**Searching crystals that contain silicon for a chosen band gap**

To find a band gap of 1.70 eV, within 0.05 eV, among 10 crystals that contain silicon, we evaluate the candidates one at a time with r2SCAN+SOC in VASP.

Earlier calculations supply the volume per atom for all candidates, and the table below lists them.

```
candidate,volume per atom (Å³)
Si3As4 (P-43m),21.589
SiC (zinc blende),10.326
SiSn (wurtzite),27.334
SiSnC2 (P-4m2),12.986
SiPbC2 (P-4m2),13.948
SiGe (wurtzite),21.392
SiGeSn2 (P-4m2),28.037
GeSiC2 (P-4m2),11.171
Mg2Si (antifluorite),21.115
SiGe (zinc blende),21.407
```

Among crystals that contain silicon, a larger volume per atom mostly goes with a smaller band gap, as earlier results show. The search uses this to pick candidates. We begin with SiGe (wurtzite) and obtain 0.61 eV. That is too low, so the next candidate has a smaller volume per atom: SiC, at 10.326 Å³. It gives 1.72 eV. The search therefore ends with this crystal, after two runs.